Candidates from crystals that contain gallium for a given isotopically pure lattice thermal conductivity at 300 K

Question: which of 11 crystals that contain gallium has an isotopically pure lattice thermal conductivity at 300 K of 27.8 W/(m K), within 1.0 W/(m K)? The isotopically pure lattice thermal conductivity at 300 K is calculated for one candidate at a time, with r2SCAN in VASP 6.6.1. Known mean atomic masses of the candidates:

| candidate | structure | mean atomic mass (u) |
|---|---|---|
| AlGa2Sb2P | P3m1 | 73.49 |
| Al3Ga3Sb5As | P3m1 | 81.15 |
| ScGa5N6 | P-4m2 | 39.80 |
| Ga4SbAs3 | P-43m | 78.18 |
| AlGaPN | Pmc2_1 | 35.42 |
| GaIn2SbAs2 | I-4m2 | 95.16 |
| AlGaIn2As4 | P-4m2 | 78.25 |
| GaB2SbAs2 | P3m1 | 60.49 |
| AlGaAsP | R3m | 50.65 |
| Al5GaAs6 | P-4m2 | 54.51 |
| AlGaAg2O4 | P-3m1 | 47.06 |

For crystals that contain gallium, earlier results link a higher mean atomic mass with a lower isotopically pure lattice thermal conductivity at 300 K in most cases. Candidates are picked with this in mind.

Beginning with GaIn2SbAs2 gives 10.2 W/(m K). The result is below target. Next comes Al3Ga3Sb5As, whose mean atomic mass is lower at 81.15 u, and it gives 24.7 W/(m K). A straight line through the last two results puts the target at a mean atomic mass of about 78.15 u. Nearest among those left is Ga4SbAs3 (78.18 u), which gives 27.8 W/(m K). This crystal fits the target, and the search ends after three runs.